# A target volume per atom among crystals of two elements

The aim is to find, among 9 crystals of two elements, one whose volume per atom comes to 16.28 Å³, within 0.80 Å³. I ran PBE in the unnamed plane-wave code for one candidate at a time. Here are the candidates with their mean atomic mass, which I had before the search.

```
candidate	structure	mean atomic mass (u)
TaO	Pnna	98.47
Si2C3	P-6m2	18.44
CuAu5	P-62m	174.73
B6N	R-3m	11.27
ZrC3	R32	31.81
HfO2	I4/mcm	70.16
SnCl	I-4m2	77.08
Si4Ge	P3m1	36.99
WI6	Fm-3m	135.03
```

In my earlier results for crystals of two elements, those with a higher mean atomic mass mostly also have a larger volume per atom. I used this to guide the choice, but only within crystals of two elements.

First I calculated B6N and got 7.47 Å³. To bring the value up, I turned to a crystal with a higher mean atomic mass. That was Si4Ge, at 36.99 u, which gave 29.81 Å³. A straight line through the last two results puts the target at a mean atomic mass of about 21.41 u. Of the candidates left, Si2C3 comes nearest with 18.44 u, and it gave 9.25 Å³. Following a straight line through the last two results leads to a mean atomic mass of about 24.78 u. I ran ZrC3, the nearest remaining candidate at 31.81 u, and obtained 11.29 Å³. After four runs, I stopped the search without a match. Judging from the results so far and the rule that guided the search, the wanted crystal should have a mean atomic mass between 31.81 u and 36.99 u, but none of the untried candidates lies in that range. The closest result was that of ZrC3, at 11.29 Å³.